## Finding the biaxial strain in the (100) plane that gives W4Te3Se5 (Cm) a chosen density

The goal here is to find the biaxial strain in the (100) plane at which W4Te3Se5 (Cm) has a density of 9.39 g/cm³, within 0.01 g/cm³. We answer this with SevenNet-0+D3(BJ), using SevenNet. Keep in mind that the settings are fixed in advance. Only 0, +0.8, +1.6 and +2.4 % can be used.

We start at 0 %. This gives 9.48 g/cm³.

To correct a value that is too high, we use the fact that stretching a crystal usually lowers its density. This leads to +1.6 %, and the run gives 9.31 g/cm³.

A linear estimate from the last two runs puts the target near +0.85 %. The nearest setting we can use is +0.8 %. It gives 9.39 g/cm³.

That is close enough to 9.39 g/cm³, and no further runs are needed.